Using tblite 0.8.0 with GFN1-xTB, we searched for the pressure that brought the mean nearest-neighbour distance of Co4Si3Ge (P2_1) to 2.3750 Å, within a tolerance of 0.0020 Å. Only the settings 0, 2.5, 5, 7.5 and 10 GPa were available for the calculations.

At 10 GPa, the initial run resulted in 2.3508 Å. The next step followed from the fact that pressure usually brings the atoms closer together. Given that the value so far was too low, 7.5 GPa was evaluated and produced 2.3574 Å. A linear estimate based on the last two runs gave about 0.8 GPa, and the next calculation was made at the nearest setting, 0 GPa. It gave 2.3793 Å. Drawing a straight line through the last two points gave an estimate of about 1.5 GPa. The nearest available setting was 2.5 GPa, which gave 2.3716 Å. The search ended without a match. The neighbouring settings 0 GPa and 2.5 GPa bracketed the target of 2.3750 Å, yet both results were outside the tolerance. 2.5 GPa came closest, at 2.3716 Å, and a straight line between the two results reached the target at roughly 1.4 GPa.